### The Fermi velocity of crystals of space group Cmmm: locating a crystal with a wanted value

Among 13 crystals of space group Cmmm, the one with a Fermi velocity of 7.6 ×10⁵ m/s is to be found, to within 0.2 ×10⁵ m/s. The candidates are calculated one at a time in GPAW with PBE. The crystal structures used here had been relaxed beforehand with a different method, PBEsol. For all candidates, the mean atomic mass is known in advance. It is given in the table below.

<table>
<tr><th>candidate</th><th>mean atomic mass (u)</th></tr>
<tr><td>VRe3</td><td>152</td></tr>
<tr><td>MnAu3</td><td>161</td></tr>
<tr><td>W3Mo</td><td>162</td></tr>
<tr><td>MnZn3</td><td>63</td></tr>
<tr><td>Nb2WMo</td><td>116</td></tr>
<tr><td>TiW</td><td>116</td></tr>
<tr><td>BaSr</td><td>112</td></tr>
<tr><td>Ti2SiGe</td><td>49</td></tr>
<tr><td>NbW</td><td>138</td></tr>
<tr><td>Ni3Pt</td><td>93</td></tr>
<tr><td>TaAg</td><td>144</td></tr>
<tr><td>VMo3</td><td>85</td></tr>
<tr><td>NbRu</td><td>97</td></tr>
</table>

In earlier results for crystals of space group Cmmm, crystals with a higher mean atomic mass mostly showed a higher Fermi velocity. Candidates are therefore picked with this trend in mind. A value of 6.9 ×10⁵ m/s is obtained for Nb2WMo, the first candidate. A higher mean atomic mass should bring the value up, so NbW is chosen, with 138 u. Its result is 7.6 ×10⁵ m/s. The target, 7.6 ×10⁵ m/s, is met within the tolerance, so the search ends with this crystal after two runs.